Matching a wanted maximum zone-centre phonon frequency without LO shift within crystals that contain aluminium

Among 12 crystals that contain aluminium, we look for a maximum zone-centre phonon frequency without LO shift of 386.40 cm⁻¹ within 20.00 cm⁻¹, calculating one candidate after another with SevenNet-0 in SevenNet. Known values of the volume per atom, from earlier calculations, are as follows:

| candidate | volume per atom (Å³) |
|---|---|
| GaAlSb2 (R3m) | 30.21 |
| Sc2Al3BN6 (Cm) | 10.79 |
| Zn2Al2CdO6 (R3m) | 11.51 |
| AlGa2BiO6 (Cm) | 12.38 |
| Al4SiO8 (C2/m) | 9.80 |
| Hf2Al3Au3 (Amm2) | 17.67 |
| Al4AsP3 (Cm) | 21.46 |
| AlFe2Mo (Heusler) | 12.52 |
| Lu2YAlO6 (R-3) | 12.65 |
| Al4SbAs2P (P3m1) | 24.26 |
| BaAl2SnO6 (Imm2) | 11.48 |
| Al6Sb2AsP3 (Pm) | 23.76 |

For crystals that contain aluminium, earlier results link a larger volume per atom to a lower maximum zone-centre phonon frequency without LO shift in most cases. Candidates are picked with this in mind. Starting with AlGa2BiO6, we obtain 664.48 cm⁻¹. Since the value is above the target, we turn to Al4AsP3, with a larger volume per atom of 21.46 Å³. It returns 398.52 cm⁻¹. The result is close enough to 386.40 cm⁻¹, and this crystal completes the search.